Search among crystals of space group I-4 that contain oxygen for a given minimum direct gap

Among 10 crystals of space group I-4 that contain oxygen, one with a minimum direct gap of 9.366 eV within 0.100 eV is sought. HSE06@PBE calculations in GPAW, one candidate at a time. Prior structure relaxation: r2SCAN. Known mean atomic mass of each candidate:

```
candidate	mean atomic mass (u)
Ba2WTeO8	59.51
GaPO4	27.45
NaLaZrHfO6	52.76
Hf2NbGaO8	53.97
Ca2WTeO8	43.30
LuHf2TaO8	70.07
LiLaZrHfO6	51.16
AlPO4	20.33
KLaZrHfO6	54.37
BeSO4	17.51
```

Earlier results for crystals of space group I-4 that contain oxygen show that a higher mean atomic mass mostly goes with a smaller minimum direct gap. This guides the choice of candidates.

KLaZrHfO6 first. Its minimum direct gap comes out as 5.779 eV.

Below the target, so a lower mean atomic mass is tried next. BeSO4, at 17.51 u, gives 9.405 eV.

Close enough to 9.366 eV, so this is the crystal sought.